The task is to find, among 13 crystals that contain zirconium, a crystal whose band gap is 3.23 eV to within 0.10 eV. Each candidate is calculated in turn with AM05, using Elk 10.4.9. All calculations start from structures that were relaxed with PBE in a previous step.

The following table shows the known mean atomic mass of all candidates.

```
candidate         structure  mean atomic mass (u)
SrZrO3     cubic perovskite                 45.37
ZrSe2              P4_2/nmc                 83.06
ZrTiO4                P-4m2                 33.85
ZrSiO4                F-43m                 30.55
ZrHfTaN3              P-3m1                 82.11
ZrGeTe               P4/nmm                 97.15
ZrSiTe               P4/nmm                 82.30
ZrPbSeO2               P4mm                 81.88
ZrS2               P4_2/nmc                 51.78
ZrHfNb2O8              Pmm2                 48.63
BaSrZr2O6             Fm-3m                 50.34
BaZrO3     cubic perovskite                 55.31
ZrSnTe               P4/nmm                112.51
```

The choice of candidates is guided by earlier results for crystals that contain zirconium, in which a higher mean atomic mass mostly comes with a smaller band gap.

1. We begin the search with ZrPbSeO2, obtaining a band gap of 2.19 eV.
2. Too low. A crystal with a lower mean atomic mass should bring us closer, so we try BaZrO3 with 55.31 u, which gives 3.09 eV.
3. A straight line through the last two results puts the target at a mean atomic mass of about 51.18 u. Of the candidates left, ZrS2 is closest, at 51.78 u. It gives 0.75 eV.
4. Contrary to the rule of thumb, ZrS2 takes us further from the target. Clearly the mean atomic mass does not decide everything, and the search goes on. Because the value is below the target, we look for a lower mean atomic mass and take ZrSiO4 (30.55 u). Its result is 5.18 eV.
5. From the last two results, a linear estimate gives a mean atomic mass of roughly 39.90 u. Among the candidates left, SrZrO3 is nearest with 45.37 u. The result is 3.26 eV.

This matches the target of 3.23 eV, so the search stops after five runs.